Goal: find the pressure that brings the mean nearest-neighbour distance of Al3Pt2 (P-3m1) to 2.47 Å, give or take 0.01 Å. Method: LDA, code: SIESTA 5.4.2. Runs are possible only at 0, 4, 8, 12 and 16 GPa.

A first calculation at 12 GPa yields 2.45 Å.

Our last value was too low, and since pressure usually brings the atoms closer together, we know where to look next. The run at 8 GPa gives 2.47 Å. The result lies within the tolerance, and we stop the search at this point.